We calculate the mean nearest-neighbour distance of ScAgF4 (P4/mmm) with PET-OMat-S in UPET at several values of the pressure, and stop when it reaches 2.12 Å within 0.01 Å. We restrict the search to 0, 4, 8 and 16 GPa, since the setup allows runs at these settings only.

Our first run uses 4 GPa and returns 2.15 Å.

The last run leaves the value too high. It is known that pressure usually brings the atoms closer together. Accordingly, the next run takes 8 GPa, giving 2.12 Å.

The result matches 2.12 Å within the tolerance, and the search stops after two runs.